The aim is a transverse strain of 0.315 % (tolerance 0.030 %) for CdTe (wurtzite), to be reached by adjusting the strain along [0001] under uniaxial stress. All runs are carried out with VASP 6.6.1 at the PBEsol level. Calculations are available only at the settings -1, -0.5, +0.5 and +1 %.

Starting at +1 %, the calculation yields −0.281 %. A value that is too low has been obtained up to this point. Given that a crystal that is stretched in one direction usually shrinks across it, the next run is made at −0.5 %. The result is 0.153 %. From a straight line through the two latest points, the target is expected at about −1.06 %. A run at −1 %, the nearest possible setting, gives 0.302 %. With this result inside the tolerance, the search is complete after three runs.